One at a time, 10 crystals that contain mercury are calculated with PBEsol in SIESTA 5.4.2 until one has an effective electron mass of 0.06 mₑ, within 0.01 mₑ. Geometries come from an earlier relaxation with r2SCAN. Earlier calculations give the band gap of each candidate, as listed below.

```
candidate   structure  band gap (eV)
Mg4Hg2SeS5       P3m1          0.572
HgPb2B2O6        R-3m          1.764
Ga2HgS4           I-4          1.767
MgCd2Hg3S6       P3m1          0.391
Al2HgS4           I-4          2.229
Zn4HgTe5          R3m          0.504
Ba2HgB2O6        R-3m          1.836
Sr2HgB2O6        R-3m          1.564
Ca2HgB2O6        R-3m          1.353
In2HgS4           I-4          1.260
```

Earlier results for crystals that contain mercury show that those with a larger band gap mostly have a larger effective electron mass. This guides the choice here, though the rule is drawn from crystals that contain mercury only.

Al2HgS4 is calculated first and gives 0.26 mₑ. Since the value is too high, Ca2HgB2O6 is chosen for its smaller band gap of 1.353 eV. Its result is 0.36 mₑ. This breaks the rule of thumb, as Ca2HgB2O6 lies further from the target. Band gap is not everything, so the search carries on. Since the value is too high, MgCd2Hg3S6 is chosen for its smaller band gap of 0.391 eV. Its result is 0.06 mₑ. This crystal is the one sought. The search is complete after three runs.